This search looks for the biaxial strain in the (001) plane that gives SrCa2F6 (I4/mmm) a volume per atom of 14.722 Å³, to within 0.040 Å³. Each run is a PBE calculation in VASP 6.6.1. The possible settings are -2, -1, 0, +1 and +2 %. Values between them were not calculated.

The first run is made at +1 %. The result is 15.125 Å³. So far the value was too high. The search moved to 0 % because stretching a crystal usually gives it more volume. This run gave 14.911 Å³. A linear estimate from the last two runs puts the target near −0.9 %. The closest setting is −1 %, which gives 14.700 Å³. The result lies within the tolerance. No further runs were needed.

A full list of the runs follows. The table keeps the order in which they were made.

```
strain (%)  volume per atom (Å³)
1                         15.125
0                         14.911
−1                        14.700
```